Picking one of the crystals that contain bromine by its static permittivity

We go through 12 crystals that contain bromine one at a time, computing the static permittivity with PBEsol in Quantum ESPRESSO 7.5, until one lands within 0.40 of 7.75.

Earlier calculations supply the band gap of the candidates. They appear in the following table.

| candidate | structure | band gap (eV) |
|---|---|---|
| Rb4BrCl3 | Pm-3m | 4.656 |
| LiBr | wurtzite | 4.827 |
| Cs2AgSbBr6 | Fm-3m | 0.640 |
| K2BrCl | R-3m | 4.533 |
| Ca6As3BrCl2 | P31m | 1.716 |
| CsRbBr2 | P-3m1 | 4.244 |
| Sr2BrN | R-3m | 1.850 |
| PbBrF | P4/nmm | 2.461 |
| K2PtBr4 | P4/mmm | 1.403 |
| CaBr2 | rutile | 4.352 |
| Cs2SnBr4Cl2 | I4/mmm | 1.393 |
| Rb4Br3Cl | Pm-3m | 4.356 |

Among crystals that contain bromine, a larger band gap mostly goes with a lower static permittivity, according to earlier results. The search uses this to pick candidates.

1. We start with PbBrF and get 43.45.
2. That is too high, so we move to a crystal with a larger band gap: LiBr, at 4.827 eV. It gives 4.80.
3. We fit a straight line to the last two results and find a band gap of about 4.646 eV. Among the rest, Rb4BrCl3 (4.656 eV) is nearest. It gives 5.62.
4. The result lies below the target. Next is CaBr2, whose band gap is smaller (4.352 eV), and it yields 7.55.

This crystal is the one the search looks for, so it stops here.